**Searching among films that contain gold for a wanted surface energy**

Using EAM in LAMMPS, we calculate the surface energy of one candidate at a time, looking among 12 films that contain gold for one that gives 1.05 J/m² within 0.02 J/m².

Here is the mean nearest-neighbour distance for each candidate, as found in earlier calculations.

| candidate | crystal structure | film | mean nearest-neighbour distance (Å) |
|---|---|---|---|
| AuPd(001) | P2/m | 4.6 Å | 2.70 |
| Ag8Au(100) | I4/mmm | 12.9 Å | 2.83 |
| Cu2Au(11-20) | CdI2 type | 4.1 Å | 2.50 |
| AgAu2(11-20) | P-3m1 | 4.3 Å | 2.69 |
| TiAu3(100) | I4/mmm | 8.5 Å | 2.83 |
| CuAu(110) | P4/mmm | 8.1 Å | 2.62 |
| AgAu(11-20) | R-3m | 4.3 Å | 2.71 |
| Au2Pd(001) | Cmcm | 4.1 Å | 2.72 |
| Ag3Au(001) | Pmmn | 5.0 Å | 2.76 |
| NiAu(110) | P4/mmm | 4.2 Å | 2.56 |
| Fe2CoAu(110) | Pmmm | 8.5 Å | 2.52 |
| Ag2Au7(0001) | P-31m | 14.2 Å | 2.82 |

When we look at earlier results for films that contain gold, a larger mean nearest-neighbour distance tends to go with a lower surface energy. That gives us a sensible way to choose.

Our first calculation is for CuAu(110), with a result of 1.41 J/m². The result is above the target. Following the rule of thumb, we move to a larger mean nearest-neighbour distance and choose Ag8Au(100) (2.83 Å), which gives 1.05 J/m². We are now close enough to the target of 1.05 J/m², and this crystal is the one we wanted.